# Selecting from crystals of space group Imm2 by maximum zone-centre phonon frequency without LO shift

Using PBEsol in GPAW 26.7.0, we calculate the maximum zone-centre phonon frequency without LO shift of one candidate after another from 13 crystals of space group Imm2 until one comes within 10.0 cm⁻¹ of 404.8 cm⁻¹.

The following table shows the volume per atom of the candidates, as found in earlier calculations.

```
candidate,volume per atom (Å³)
Al3SbAs2,24.870
Al3Sb2As,26.921
Ga3Sb2As,26.640
AlGaInAs3,24.581
In3As2P,27.102
TaVN2,9.632
Al2GaSb2As,26.870
Si2Ge,20.986
TaVP2,14.307
Si4GePb,23.246
Al2GaSbAs2,24.806
Al2BSbAs2,21.231
In3Sb2As,32.088
```

Earlier results for crystals of space group Imm2 show that those with a larger volume per atom mostly have a lower maximum zone-centre phonon frequency without LO shift. This guides the choice of the next candidate.

The first candidate is Al2GaSb2As, whose maximum zone-centre phonon frequency without LO shift comes out as 347.2 cm⁻¹.

The result is below the target. We therefore move to a smaller volume per atom and take AlGaInAs3 (24.581 Å³), which gives 358.5 cm⁻¹.

From the last two results, a straight line suggests a volume per atom of about 15.202 Å³. The remaining candidate closest to this is TaVP2 (14.307 Å³), giving 408.4 cm⁻¹.

This crystal meets the requirement, and the search is complete.